A wanted mean nearest-neighbour distance among crystals of three elements

Among 12 crystals of three elements, I want one whose mean nearest-neighbour distance is 2.14 Å, within 0.04 Å. I run PET-OMAD-S in UPET, one candidate after another.

The mean atomic mass is known in advance for all candidates:

| candidate | structure | mean atomic mass (u) |
|---|---|---|
| ZrRuP | P-62m | 74.4 |
| In5Sb3As2 | Imm2 | 108.9 |
| CuScO2 | P6_3/mmc | 35.1 |
| KNaGe7 | P3m1 | 63.4 |
| TaNb4C5 | R-3m | 61.3 |
| BSbN2 | P-4m2 | 40.1 |
| HfTiO4 | Pc | 48.4 |
| AlInF6 | R-3 | 32.0 |
| Ga3InO6 | Cm | 42.0 |
| YTlSe2 | R-3m | 112.8 |
| CaZn2As2 | P-3m1 | 64.1 |
| GeSn2As4 | P2_1/m | 87.1 |

For crystals of three elements, I know from earlier results that the mean nearest-neighbour distance is mostly larger when the mean atomic mass is higher. I pick candidates accordingly.

1. YTlSe2 comes first. It gives 2.95 Å.
2. The result is above the target, so the next pick has a lower mean atomic mass. That is TaNb4C5, with 61.3 u, and it gives 2.22 Å.
3. A straight line through the last two results puts the target at a mean atomic mass of about 55.7 u. Of those left, HfTiO4 comes nearest, at 48.4 u. It gives 1.91 Å.

I made three runs in total and found nothing. Judging by those results and the search rule, the wanted mean atomic mass lies between 48.4 u and 61.3 u. I have no untried candidate there. The closest I got was 2.22 Å, for TaNb4C5.